Search for a target Young's modulus among crystals of space group P-3m1 that contain tin

Which of 13 crystals of space group P-3m1 that contain tin has a Young's modulus of 233 GPa, within 8 GPa? To answer this, the Young's modulus is computed for each candidate in turn, with PBEsol in the unnamed plane-wave code. For each candidate, the mean nearest-neighbour distance has been determined in earlier calculations:

```
candidate   mean nearest-neighbour distance (Å)
Sn3SeS2                                   2.892
SiSn5                                     2.711
Ge2SnS3                                   2.713
AlFe2Sn                                   2.482
Ba3TiSn2O9                                2.181
ZnNiSn2                                   2.553
NiPdSn2                                   2.612
Ba3HfSn2O9                                2.233
Ba3Ti2SnO9                                2.150
Ba3ZrSn2O9                                2.234
Ag2AuSn                                   2.866
Nb3SnPb2O9                                2.180
AgAuPd2Sn2                                2.731
```

In selecting candidates, use was made of the observation that crystals of space group P-3m1 that contain tin with a larger mean nearest-neighbour distance mostly have a lower Young's modulus, according to earlier results.

NiPdSn2 is calculated first and gives 116 GPa.

To raise the result, a candidate with a smaller mean nearest-neighbour distance is selected: Ba3HfSn2O9 (2.233 Å), giving 244 GPa.

From the last two results, a linear estimate gives a mean nearest-neighbour distance of roughly 2.266 Å. The nearest remaining candidate, Ba3ZrSn2O9, has 2.234 Å and gives 238 GPa.

Its value lies within the tolerance, and it is thus the crystal sought.